### Which of the crystals of space group P4/mmm that contain gallium meets a Debye temperature target

Aim: among 15 crystals of space group P4/mmm that contain gallium, find one with a Debye temperature of 453.9 K, within 10.0 K. Candidates are calculated one by one with MACE-MPA-0 in MACE.

The mean atomic mass is already known for each candidate:

| candidate | mean atomic mass (u) |
|---|---|
| GaPd5P | 90 |
| NbGaPb2O6 | 67 |
| GaNi5P | 56 |
| AlGaIr2 | 120 |
| TiGa | 59 |
| BaHfGa2O6 | 55 |
| GaCuTeSe | 85 |
| La2ScGaO6 | 49 |
| Ba2TaGaO6 | 62 |
| La2TiGaO6 | 49 |
| MgGa6Pd | 69 |
| Al2GaCo3 | 50 |
| NaGdGa6 | 75 |
| AlGaRu2 | 75 |
| GaFe3Co4 | 59 |

Earlier results for crystals of space group P4/mmm that contain gallium show that a higher mean atomic mass mostly goes with a lower Debye temperature. This guides the choice of the next candidate.

Starting with MgGa6Pd, the Debye temperature comes out as 139.0 K. A lower mean atomic mass should raise the result. Candidate La2ScGaO6 (49 u) gives 535.5 K. A straight line through the last two results puts the target at a mean atomic mass of about 53 u. Nearest among those left: BaHfGa2O6 (55 u), giving 453.3 K. This crystal is the one sought. Search complete.